At which strain along [1-100] under uniaxial stress does the density of MoBr3 (P6_3/mcm) reach 5.05 g/cm³, within 0.01 g/cm³? Calculations with r2SCAN+rVV10 in VASP answer this. The accessible settings are limited to -4.5, -3, -1.5 and 0 %.

The search begins at 0 %, giving 4.91 g/cm³.

With the value too low and given that stretching a crystal usually lowers its density, the next run uses -1.5 %. It gives 4.96 g/cm³.

The last two runs, joined by a straight line, reach the target at about -4.2 %. The run at -4.5 %, the nearest setting, yields 5.05 g/cm³.

This meets the target within the tolerance, and no further runs are needed.

All runs described above, in order of execution:

```
strain (%)	density (g/cm³)
0	4.91
-1.5	4.96
-4.5	5.05
```